Which of 13 crystals of space group Pmmn has a mean nearest-neighbour distance of 2.1889 Å, within 0.0300 Å? To find out, I calculated the mean nearest-neighbour distance with PET-MAD-S 1.6 in UPET for one candidate after another. The mean atomic mass of each candidate was already known. I list it below.

```
candidate	mean atomic mass (u)
HfNbN2	74.85
LiAgCl2	46.43
CdPbS2	95.93
HfTiC2	62.59
MgCo2O4	29.45
TiW	115.85
MgCu2O3	33.23
Hf2CN	95.75
Ti2CN	30.44
ScAlN2	24.99
MgPbS2	73.91
Zr2CN	52.12
NiCu2Sn	76.12
```

I chose candidates using a trend from earlier results for crystals of space group Pmmn. Within this group, a higher mean atomic mass is mostly accompanied by a larger mean nearest-neighbour distance. I calculated MgCu2O3 first. The result was 1.9250 Å. Since the result was too low, the next candidate needed a higher mean atomic mass. I chose HfTiC2, with 62.59 u, and got 2.2094 Å. The value is close enough to 2.1889 Å, so this crystal is the one I wanted, found after two runs.